## Searching among crystals of three elements for a prescribed density

There are 10 crystals of three elements to choose from, and the aim is a density of 11.060 g/cm³, within 0.200 g/cm³. Each candidate's density is computed separately at the EAM level in LAMMPS.

The candidates, together with their mean atomic mass, already known, are set out below.

```
candidate         mean atomic mass (u)
Co2NiCu (P4/mmm)                    60
CoNiPd2 (Pmm2)                      83
Co10NiCu (P3m1)                     59
Co2NiPt (Amm2)                      93
CoNiPd2 (Pmmm)                      83
FeNiPt2 (Pmmm)                     126
Fe2Ni5Pt (Cmmm)                     75
FeCoAu (Pmm2)                      104
Pd7PtMo4 (C2)                      110
Fe3Co10Pt (P3m1)                    68
```

The choice is guided by earlier results for crystals of three elements, in which the density is mostly higher where the mean atomic mass is higher.

We begin with Co2NiPt, which gives 13.265 g/cm³. To lower the result, a candidate with a lower mean atomic mass is needed, and Fe2Ni5Pt (75 u) is calculated next, giving 11.060 g/cm³. This crystal therefore meets the requirement, and the search is complete.